### Searching crystals that contain tellurium for a target band gap

The question here is which of 16 crystals that contain tellurium has a band gap of 1.43 eV, within 0.10 eV, with the band gap calculated for one candidate at a time at the mBJ level in VASP. All crystals were first relaxed at the PBEsol level, and these structures were then used throughout.

The following table records the mean atomic mass, already known for every candidate.

| candidate | structure | mean atomic mass (u) |
|---|---|---|
| Zn4TeSe2S | Pmm2 | 72 |
| Zn3HgTe4 | P-43m | 113 |
| MgCd2Te3 | Imm2 | 105 |
| Zn4Te2SeS | P1 | 78 |
| SnPbTeS | R3m | 121 |
| Na2Sb2TeSe3 | Pm | 82 |
| Pb4Te3S | Pm-3m | 155 |
| Cd2TeSe | P3m1 | 108 |
| Zn3Te2S | C222 | 81 |
| KLiTe | P4/nmm | 58 |
| Ge6Te2Se3S | Pm | 80 |
| MgZn2TeSe2 | P3m1 | 73 |
| Ge6TeSe5 | Cm | 80 |
| Hg2TeS | P3m1 | 140 |
| HgSn3Te3Se | Amm2 | 127 |
| Cd2HgTe2Se | P3m1 | 127 |

Among crystals that contain tellurium, earlier results indicate that a higher mean atomic mass mostly goes together with a smaller band gap, which served as a guide in selecting the next candidate. Zn3Te2S is taken as the first candidate and yields 2.33 eV. As the result exceeds the target, the search turns to a crystal with a higher mean atomic mass, namely Cd2TeSe (108 u), and obtains 1.41 eV. The crystal thus satisfies the requirement, and the search concluded after two runs.